This section records a search for the biaxial strain in the (100) plane that brings the volume per atom of K4I2O (I4/mmm) to 37.6 Å³, with a tolerance of 0.1 Å³. All runs use PBE in VASP. Calculations are available only at the following settings: -2, -1, 0, +1 and +2 %.

Starting at −2 %, the result is 35.3 Å³. The next run uses 0 % and gives 36.4 Å³. This choice follows from the value so far being too low, since stretching a crystal usually gives it more volume. The last two runs, joined by a straight line, point to about +2.2 %. The nearest setting that can be used is +2 %, giving 37.5 Å³. As this falls within the tolerance, the search is complete.